For ScTaO4 (Cmmm), the biaxial strain in the (100) plane is sought at which the mean nearest-neighbour distance equals 1.9921 Å within 0.0009 Å. The search uses PBEsol as implemented in VASP 6.6.1. Only the settings -3, -2, -1 and 0 % are available for these runs.

Run one is made at 0 % and gives 1.9970 Å. The value so far is too high. Since stretching a crystal usually moves its atoms apart, the next setting lies on the side this indicates, and -1 % gives 1.9921 Å. This is within tolerance of the target, so the search ends here.